A series of GFN1-xTB calculations with tblite 0.8.0 was used to identify the biaxial strain in the (010) plane at which the band gap of W3MoS8 (Pmm2) comes to 1.26 eV, within 0.02 eV. Calculations are available only at the following settings: -0.8, 0, +0.8 and +1.6 %.

An initial calculation at 0 % yields 1.42 eV.

This lies above the target. A second run at −0.8 %, needed to determine the direction of change, yields 1.56 eV.

From a linear estimate based on the last two runs, the target should be reached near +0.91 %. The run at +0.8 %, the nearest available setting, gives 1.25 eV.

The tolerance is thus satisfied, and the search terminates after three runs.